# Finding a crystal with a target bulk modulus among crystals that contain indium

This section describes a search among 10 crystals that contain indium for a bulk modulus of 61 GPa, within a tolerance of 2 GPa. Each candidate was calculated in turn with PET-MAD-S 1.6 as implemented in UPET. From earlier calculations, the mean nearest-neighbour distance of each candidate is known. We list these values here.

| candidate | structure | mean nearest-neighbour distance (Å) |
|---|---|---|
| Ga3In2P5 | Cm | 2.398 |
| BaIn2AgIr | I4mm | 2.880 |
| InAuSn2 | P-3m1 | 2.884 |
| Sc2InN3 | Immm | 2.243 |
| GaIn4As5 | R3m | 2.583 |
| GaIn3As2N2 | Pmm2 | 2.263 |
| In8CuAu | C222 | 2.748 |
| AlGaIn4Sb3As3 | Cm | 2.615 |
| Ga3In2BSb6 | P3m1 | 2.597 |
| Ga4In2As5P | Pm | 2.450 |

Among crystals that contain indium, a larger mean nearest-neighbour distance mostly goes with a lower bulk modulus, according to earlier results. This guides which candidate to try next. Starting with GaIn4As5, we obtain a bulk modulus of 56 GPa. The value lies below the target. A crystal with a smaller mean nearest-neighbour distance is therefore next: Ga4In2As5P, whose mean nearest-neighbour distance is 2.450 Å. It gives 61 GPa. The search is complete: this is the crystal being looked for.